## Crystals of three elements with a target effective electron mass: a computational search

The aim is to find, among 11 crystals of three elements, a crystal whose effective electron mass equals 0.12 mₑ to within 0.01 mₑ. Candidates are evaluated successively by r2SCAN calculations with VASP.

The minimum direct gap of each candidate, known from earlier calculations, is listed below.

| candidate | minimum direct gap (eV) |
|---|---|
| Mg2Zn3O5 (Cm) | 2.09 |
| ScGa3O6 (Cm) | 3.48 |
| Cd2SeS (Pmn2_1) | 1.18 |
| Ba2HgH6 (I4/mmm) | 1.75 |
| K2MgI4 (I4/mmm) | 3.47 |
| Ga7As5P2 (R3m) | 1.22 |
| GaCuS2 (I-42d) | 1.26 |
| B6PN5 (Cm) | 2.40 |
| KLi2Sb (Heusler) | 2.19 |
| Li2SnO3 (Cmc2_1) | 2.71 |
| ZnBeS2 (I-42d) | 3.58 |

As earlier results for crystals of three elements show, candidates whose minimum direct gap is larger usually have an effective electron mass that is larger as well. The search is steered by this trend.

The search starts with GaCuS2, which gives 0.17 mₑ. The result being too high, the search proceeds to Cd2SeS, whose minimum direct gap of 1.18 eV is smaller. It returns 0.12 mₑ. This identifies the crystal sought, and no further candidates need to be examined.